### Biaxial strain in its plane as a control on the minimum direct gap of GeSe (single layer)

We ask at which biaxial strain in its plane the minimum direct gap of GeSe (single layer) reaches 0.944 eV, within 0.010 eV, and answer with PBEsol calculations in GPAW 26.7.0. Runs are available at -1, 0, +1 and +2 % and at no other setting.

At -1 %, the first calculation yields 0.766 eV. Because the first run sits at an extreme setting and falls short of the target, every remaining candidate lies on one side of it. The next run uses 0 % and yields 0.859 eV.

The last two runs define a straight line that hits the target at about +0.9 %. We calculate at the nearest available setting, +1 %, which gives 0.945 eV. That meets the target of 0.944 eV within the tolerance, and the search stops after three runs.